The question here is at which pressure the mean nearest-neighbour distance of HfTi2Si3 (Cmmm) reaches 2.6189 Å, within 0.0010 Å, and we answer it with r2SCAN calculations in VASP. Keep in mind, though, that runs are possible at 0, 4, 8 and 12 GPa and nowhere in between.

The first run is at 0 GPa, and it comes out at 2.6279 Å. What we have so far is too high. Physics helps here: pressure usually brings the atoms closer together. Following that, the next setting is 8 GPa, and it gives 2.6079 Å.

A straight line through the last two runs reaches the target at about 3.6 GPa. The nearest setting we can use is 4 GPa, and it gives 2.6190 Å. So we have hit the target of 2.6189 Å within the tolerance, and it took three runs in total.